We look for the strain along [0001] under uniaxial stress at which the minimum direct gap of YAlO3 (R32) equals 4.174 eV, allowing a tolerance of 0.020 eV. The answer comes from calculations with PBEsol in Quantum ESPRESSO. Calculations are available only at the following settings: -3, -2, -1 and 0 %.

At 0 %, the starting point, the result is 4.288 eV.
The search began at one boundary of the settings, where the value proved too high. Moving to the only side left, it tries −2 % and finds 4.078 eV.
The last two results, joined by a straight line, reach the target at about −1.1 %. Taking the nearest available setting, −1 %, gives 4.186 eV.
This is within the tolerance, so the search ends here.